Tuning the minimum direct gap of MgBe2N2 (P-3m1) by strain along [0001] under uniaxial stress

This section records a search for the strain along [0001] under uniaxial stress at which the minimum direct gap of MgBe2N2 (P-3m1) equals 4.87 eV to within 0.02 eV. All runs used PBEsol in GPAW. My runs can be set up at -1, -0.5, 0, +0.5 and +1 % and nowhere else.

My first run was at 0 %, and the result is 4.96 eV. This is above the target. To learn which way to go, I made a second run at +0.5 % and obtained 4.86 eV. With this result the search is finished, after two runs in total. Interpolated between the runs, the value of exactly 4.87 eV lies at about +0.450 %.